Which pressure gives Sr2NbWO6 (P4/m) a density of 7.593 g/cm³, within 0.020 g/cm³? Calculations with LDA in SIESTA 5.4.2 settle this. The workflow accepts only 0, 4, 8 and 12 GPa as settings, so the answer has to come from this list.

We start at 4 GPa and get 7.477 g/cm³.

With the value too low, we turn to 12 GPa, because pressure raises the density. This run gives 7.729 g/cm³.

A straight line through the last two runs reaches the target at about 7.7 GPa. The nearest available setting is 8 GPa, which gives 7.606 g/cm³.

That is within the tolerance, so no further runs are needed.